**Finding the pressure that gives TiSiC2 (Cm) the wanted lattice parameter a**

We want to find the pressure that brings the lattice parameter a of TiSiC2 (Cm) to 36.72 Å, within 0.02 Å. The lattice parameter a is calculated with PBE, using the unnamed plane-wave code. Runs are possible at 0, 1.5, 3 and 6 GPa and at no other setting.

We start at 0 GPa, which gives 36.86 Å. With the result too high, the choice of the next setting follows from the fact that pressure usually shortens the lattice parameters. Running 3 GPa gives 36.66 Å. Drawing a straight line through the last two results gives about 2.1 GPa for the target. The closest setting that can be run is 1.5 GPa. It gives 36.76 Å. Between 1.5 GPa and 3 GPa, two adjacent settings, the result passes through 36.72 Å, yet neither setting lands within the tolerance. The closest result is 36.76 Å, from 1.5 GPa. A linear estimate places 36.72 Å at roughly 2.1 GPa.